Using VASP 6.6.1 with PBEsol, the workflow calculates the formation energy of 11 crystals of space group Amm2 one by one until it finds a value of -1.7992 eV/atom, within 0.0400 eV/atom.

For each candidate, the mean nearest-neighbour distance is known from previous calculations. The values are as follows.

| candidate | mean nearest-neighbour distance (Å) |
|---|---|
| In5Ag3 | 2.835 |
| TaReW | 2.726 |
| CaZn3O4 | 1.982 |
| Li3Mg3Ag2 | 2.854 |
| Al2Ga2In4SbAs7 | 2.524 |
| Sc3Ta3AlGaN2 | 2.289 |
| Zr2HfVSe8 | 2.533 |
| Li4Co4As3P | 2.379 |
| Mg14GaW | 2.985 |
| CdAu2GeSe4 | 2.503 |
| Mn2Fe5Pt | 2.437 |

For crystals of space group Amm2, a larger mean nearest-neighbour distance has mostly been found together with a higher formation energy in earlier results. The search uses this to decide which candidate to calculate next. For Sc3Ta3AlGaN2, the first crystal calculated, the formation energy is -0.8926 eV/atom. With the last result too high, CaZn3O4 is chosen next for its smaller mean nearest-neighbour distance of 1.982 Å. Its calculation gives -1.7807 eV/atom. With this value the crystal meets the requirement, and no further candidates need to be calculated.